So, for TiO2 (P4_2/mnm): which biaxial strain in the (001) plane brings its strain normal to the plane to 0.661 %, to within 0.070 %? We'll work it out with Buckingham, using LAMMPS 22 Jul 2025. The runs are limited to -1, -0.5, +0.5 and +1 %, with nothing in between.

The first run, at +1 %, gives −0.640 %. So far the result is too low. The physics helps here: a crystal that is stretched in a plane usually gets thinner across it. Following that, we pick −0.5 %, which comes out at 0.338 %. A straight line through the last two runs hits the target at about −1.00 %. The nearest setting we can use is −1 %, which gives 0.685 %. So we're within the tolerance, and that ends the search.

Here are all the runs from above, in the order we did them.

| strain (%) | normal strain (%) |
|---|---|
| 1 | −0.640 |
| −0.5 | 0.338 |
| −1 | 0.685 |